This section searches 9 crystals of space group R-3 that contain oxygen for a crystal with a density of states near the Fermi level of 0.40 states/eV per atom, to within 0.01 states/eV per atom. Each candidate in turn is calculated in FLEUR MaX-R8.1 with PBE. Geometries were taken from an earlier relaxation with PBEsol.

Already available for all candidates is the mean atomic mass, listed in the following table.

| candidate | mean atomic mass (u) |
|---|---|
| La2CrNiO6 | 48.45 |
| CaLu2CrO6 | 53.80 |
| VAlO3 | 25.18 |
| TiCrO3 | 29.57 |
| CuSnO3 | 46.05 |
| CoNiO3 | 33.12 |
| TiFeO3 | 30.34 |
| CaY2CrO6 | 36.59 |
| CaLa2CrO6 | 46.59 |

Among crystals of space group R-3 that contain oxygen, a higher mean atomic mass has mostly gone together with a higher density of states near the Fermi level in earlier results, and the search makes use of this.

1. For TiCrO3, the first candidate, the calculation gives 0.31 states/eV per atom.
2. The result lies below the target. The next candidate therefore has a higher mean atomic mass, namely CoNiO3 at 33.12 u, and gives 0.40 states/eV per atom.

With this result inside the tolerance, the search among the crystals stops here.